**Thickness of a film with (10-10) faces as a control on the ionisation energy of InSb (wurtzite)**

We ask at which thickness of a film with (10-10) faces the ionisation energy of InSb (wurtzite) reaches 4.584 eV, within 0.020 eV, and answer with PBEsol+D3(BJ) calculations in SIESTA. The structures come from an earlier relaxation with PBE. Here the calculation accepts only a few settings, namely 4, 8.1, 12.1 and 16.1 Å.

The first run, at 4 Å, gives 4.830 eV.

Our first choice is the setting at one end of the range, and the result is too high. Only one side is left to search. We continue with 8.1 Å, which gives 4.593 eV.

That value lies close enough to the target, 4.584 eV, and we stop after two runs.